The volume per atom of SnPbTeSe (P4/mmm) as a function of biaxial strain in the (001) plane

In this example, runs with PBE in VASP are made at different settings of biaxial strain in the (001) plane until the volume per atom of SnPbTeSe (P4/mmm) lies within 0.09 Å³ of 30.13 Å³. For this question, the available settings are -3, -2, -1 and 0 % only.

At 0 %, the starting point, the result is 31.84 Å³. The value so far is too high. Since stretching a crystal usually gives it more volume, the next setting is -1 %, which gives 31.25 Å³.

A straight line through the last two points puts the target near -2.9 %. We run at -3 %, the nearest available setting, and obtain 30.08 Å³. This meets the target of 30.13 Å³ within the tolerance. The search is complete.